At what thickness of a film with (11-20) faces does the surface energy of ScGaN2 (P3m1) come to 1.402 J/m² within 0.007 J/m²? I determined this with PBE calculations in Quantum ESPRESSO. The available runs cover 5.1, 6.8, 8.5 and 10.2 Å and nothing in between.

My first calculation is at 6.8 Å. It gives 1.300 J/m². The result lies below the target. I do not yet know which way to go, so I try 8.5 Å, which gives 1.297 J/m². The last step went the wrong way, so I try 5.1 Å, on the other side. It gives 1.407 J/m². That is within the tolerance, so I ended the search here after three runs.